### Screening crystals that contain arsenic for a target net spin moment per atom

Here we look for a crystal among 13 crystals that contain arsenic with a net spin moment per atom of 0.542 μB, within 0.090 μB, calculating the net spin moment per atom with PBE+U in VASP candidate by candidate. From earlier calculations, the candidates have the following values of volume per atom.

| candidate | volume per atom (Å³) |
|---|---|
| RbFeAs3O9 (P-6c2) | 16.7 |
| CaFe2As2O8 (P1) | 14.9 |
| CrPdAsO4 (C2/c) | 17.0 |
| Ni3As2O8 (Cmce) | 10.9 |
| Eu3Pd4As4 (Pmmm) | 21.8 |
| BaMn2As2O8 (R-3) | 14.3 |
| VCd2AsO6 (Cmc2_1) | 13.4 |
| La3GdAsP7 (Cc) | 22.8 |
| Eu2ZnAs2 (P6_3mc) | 26.9 |
| EuIrAs (P2_13) | 23.4 |
| KCoAs3O9 (Cc) | 15.8 |
| GdNi6As4 (P-6m2) | 14.1 |
| Sr2MnAs2O9 (C2/c) | 13.3 |

Among crystals that contain arsenic, a larger volume per atom has mostly gone with a larger net spin moment per atom in earlier results. That is a useful guide for picking the next candidate.

Starting with Eu3Pd4As4, the calculation gives 1.908 μB. Since the result is above the target, a crystal with a smaller volume per atom comes next. CaFe2As2O8, at 14.9 Å³, gives 0.615 μB. The result falls within the tolerance, so this crystal is the answer and no more candidates need checking.